We look for the pressure at which ScSb (rock salt) has a mean nearest-neighbour distance of 2.93 Å, within 0.01 Å. All runs use MACE-MPA-0 in MACE. Only the settings 0, 1.5, 3 and 6 GPa are available for runs.

At 0 GPa, the first run gives 2.95 Å.
It is known that pressure usually brings the atoms closer together. With the value too high, the next setting is 3 GPa, and it gives 2.90 Å.
A straight line through the last two runs reaches the target at about 1.2 GPa. The nearest available setting, 1.5 GPa, gives 2.92 Å.
This is within tolerance of the target, so the search ends.